**Search over share of La replaced by Y for a chosen lattice parameter a of La3NbO7 (Cmcm)**

Aim of these runs: find the share of La replaced by Y at which the lattice parameter a of La3NbO7 (Cmcm) comes to 10.8461 Å within 0.0200 Å. Method: r2SCAN, program: VASP. I can only run the calculations at 0, 33.3, 50, 83.3 and 100 %.

I start at 0 %, which gives 11.1831 Å. Result of the first run too high, and that run used the extreme setting at its end of the range. So I can only move one way. 50 % gives 10.8012 Å. The target is bracketed by 0 % and 50 %. Next run at 33.3 %: 10.8489 Å. That is within the tolerance, so I stop here after three runs.